**Effect of pressure on the density of InBSb2 (R3m)**

The target is a density of 5.75 g/cm³ for InBSb2 (R3m), within 0.02 g/cm³. To find the pressure that gives it, runs with optB88-vdW in CP2K 2026.2 were made. Runs are restricted to 0, 1.5, 3 and 4.5 GPa, and no intermediate settings can be computed.

The search begins at 0 GPa, which gives 5.56 g/cm³. Because pressure raises the density, a value that is too low calls for a move toward 1.5 GPa. The run there gives 5.74 g/cm³. With this, the search is complete after two runs.